The electron affinity of HfS2 (CdI2 type) as a function of number of layers

We ask at which number of layers the electron affinity of HfS2 (CdI2 type) reaches 4.843 eV, within 0.005 eV, and answer with HSE06@PBE calculations in GPAW. A relaxation with PBE+D3(BJ) precedes these calculations and fixes the structures. Runs are available at 1, 2, 3 and 4 layers and at no other setting.

The search begins at 4 layers, which gives 4.856 eV. With the first run at an end setting already too high, the search continues in the one direction left open. It tries 2 layers and obtains 4.811 eV. With the target between the values at 2 layers and 4 layers, we try 3 layers, between the two, and get 4.841 eV. The value is close enough to the target, so the search concludes after three runs.